Target: formation energy of -3.505 eV/atom ± 0.100 eV/atom among 13 crystals that contain titanium. Candidates are calculated one by one with r2SCAN in VASP 6.6.1.

Known mean nearest-neighbour distances of the candidates, from earlier calculations:

```json
[
  {"candidate": "ZrTi5 (P-62m)", "mean nearest-neighbour distance (Å)": 2.9128},
  {"candidate": "LaScTiSnO6 (F-43m)", "mean nearest-neighbour distance (Å)": 2.1263},
  {"candidate": "Ti4Ru2CN (P-3m1)", "mean nearest-neighbour distance (Å)": 2.2399},
  {"candidate": "ZrTiO4 (Pmmn)", "mean nearest-neighbour distance (Å)": 1.9856},
  {"candidate": "Ba4Zr2HfTiO12 (I4mm)", "mean nearest-neighbour distance (Å)": 2.2158},
  {"candidate": "Ti5V (P-62m)", "mean nearest-neighbour distance (Å)": 2.8051},
  {"candidate": "HfTi3NbN5 (Imm2)", "mean nearest-neighbour distance (Å)": 2.1446},
  {"candidate": "TiNb2N3 (I4/mmm)", "mean nearest-neighbour distance (Å)": 2.1291},
  {"candidate": "TiSe2 (I4_1/amd)", "mean nearest-neighbour distance (Å)": 2.5211},
  {"candidate": "TiCoSi (half-Heusler)", "mean nearest-neighbour distance (Å)": 2.3987},
  {"candidate": "Sr2TiIrO6 (P4/mmm)", "mean nearest-neighbour distance (Å)": 2.1143},
  {"candidate": "Ti2NbN3 (Pmmm)", "mean nearest-neighbour distance (Å)": 2.1372},
  {"candidate": "HfTi3C2N2 (Pmmm)", "mean nearest-neighbour distance (Å)": 2.1541}
]
```

In earlier results for crystals that contain titanium, mean nearest-neighbour distance and formation energy mostly rise together: a larger mean nearest-neighbour distance goes with a higher formation energy. The next candidate is chosen on that basis.

The first candidate is Ti2NbN3. Its formation energy comes out as -1.704 eV/atom.

The result is too high. Moving to a smaller mean nearest-neighbour distance, ZrTiO4 at 1.9856 Å gives -3.458 eV/atom.

This crystal matches the target within the tolerance, which ends the search after two runs.